### Dependence of the in-plane stress of LuAl6Cu6 (Immm) on biaxial strain in the (001) plane

We sought the biaxial strain in the (001) plane at which the in-plane stress of LuAl6Cu6 (Immm) reaches 3.8 GPa, within 0.4 GPa, using PBE calculations in GPAW. Calculations are available only at -1.6, -0.8, +0.8 and +1.6 %.

We started at -1.6 % and obtained -4.0 GPa. So far the result is too low. It is known that more stretching needs more tensile stress. The search therefore moves to -0.8 %. There the value is -2.0 GPa. A straight line through the last two runs reaches the target at about +1.52 %. The nearest available setting is +1.6 %, which gave 3.6 GPa. This run, at +1.6 %, gave 3.6 GPa and met the target. In total, the search took three runs.

A complete record of the runs, in the order in which they were made, is given in the table below.

| strain (%) | in-plane stress (GPa) |
|---|---|
| -1.6 | -4.0 |
| -0.8 | -2.0 |
| 1.6 | 3.6 |